### Finding the right biaxial strain in the (001) plane for a chosen minimum direct gap in MgZnO2 (P4/mmm)

At which biaxial strain in the (001) plane does the minimum direct gap of MgZnO2 (P4/mmm) reach 4.297 eV, give or take 0.020 eV? Calculations with HSE06@PBE in GPAW can answer that. These calculations start from structures that had already been relaxed with another method, PBEsol. The possible settings are -1.2, 0, +1.2 and +2.4 %. Runs at other values are not an option.

The search opens at 0 %, with a result of 4.574 eV. The value is above the target, and it is not yet clear which way the setting should change. At +2.4 % the result is 4.291 eV. That is close enough, and the search ends.